### Searching among crystals of two elements for a chosen minimum optical phonon frequency

We look for a crystal with a minimum optical phonon frequency of 132.55 cm⁻¹, within 6.00 cm⁻¹, among 15 crystals of two elements. Each candidate is calculated separately with PBE, using the unnamed code.

Earlier calculations provide the volume per atom for every candidate. These values are collected in the following table.

| candidate | volume per atom (Å³) |
|---|---|
| ZrAg2 (I4/mmm) | 19.2 |
| AlNi (R-3m) | 12.6 |
| In3O4 (Fd-3m) | 14.8 |
| TiO2 (P6_222) | 20.1 |
| Cu3Pt2 (P6_3/mmc) | 16.2 |
| Al2O3 (C2/m) | 9.7 |
| SnO2 (Pbcn) | 12.3 |
| Ta2W (P-3m1) | 17.4 |
| MnSi2 (I4/mcm) | 12.5 |
| Ni2Si (antifluorite) | 12.5 |
| Na2Zn (I4/mcm) | 27.4 |
| NiCu (P4/mmm) | 11.3 |
| HfC (P6_3mc) | 15.8 |
| Si7C (Pmm2) | 17.5 |
| Cr2Tl (I4/mmm) | 15.3 |

Earlier results for crystals of two elements show that those with a larger volume per atom mostly have a lower minimum optical phonon frequency. This trend guides the choice of the next candidate. The search starts with Si7C. Its calculated minimum optical phonon frequency is 125.93 cm⁻¹. Since the last result is too low, Ta2W is chosen next for its smaller volume per atom of 17.4 Å³. The calculation gives 115.81 cm⁻¹. The calculation for Ta2W did not follow the rule of thumb, as its result lies further from the target. The volume per atom is thus only a rough guide, and the search proceeds. As the result falls short of the target, we turn to a crystal with a smaller volume per atom, namely Cu3Pt2 (16.2 Å³), which yields 42.81 cm⁻¹. Against the rule of thumb, Cu3Pt2 gave a value further from the target. The volume per atom alone does not decide the outcome, and the search goes on. To raise the value toward the target, we move to a smaller volume per atom with Al2O3, whose volume per atom is 9.7 Å³. Its result is 189.38 cm⁻¹. A straight line through the last two results puts the target at a volume per atom of about 12.2 Å³. Of the candidates left, SnO2 (12.3 Å³) comes nearest, and it gave 133.66 cm⁻¹. SnO2 meets the target of 132.55 cm⁻¹ with 133.66 cm⁻¹, after five runs.